One at a time, 11 crystals that contain arsenic are examined with MS2 in GPAW to find a crystal whose minimum direct gap comes to 2.8 eV, within 0.1 eV. The crystal structures used here had previously been relaxed with PBEsol. For each candidate, the mean atomic mass is available in advance, as shown here.

| candidate | structure | mean atomic mass (u) |
|---|---|---|
| Ga2In2As3P | Pm | 78.10 |
| CdAs2O6 | P-31m | 39.81 |
| B3AsP2 | P3m1 | 28.22 |
| AlGa2InAs4 | P3m1 | 72.62 |
| PbAs2O6 | P-31m | 50.34 |
| CaMgAsI | Pmm2 | 66.55 |
| Ga2BAs3 | P3m1 | 62.50 |
| GaAlAs2 | Cm | 61.64 |
| Ga3InAs4 | P-4m2 | 77.96 |
| Al4SbAsP2 | Pmm2 | 45.82 |
| AlGaSbAs | P3m1 | 73.35 |

For crystals that contain arsenic, earlier work suggests a general tendency: where the mean atomic mass is higher, the minimum direct gap is mostly smaller. The search makes use of this.

1. The first calculation, for Ga2BAs3, yields 0.5 eV.
2. The last result lies below the target, which points to a crystal with a lower mean atomic mass. B3AsP2, at 28.22 u, produces 3.1 eV.
3. The last result lies above the target, which points to a crystal with a higher mean atomic mass. CdAs2O6, at 39.81 u, produces 2.9 eV.

This crystal is therefore the one sought, and the search ends here.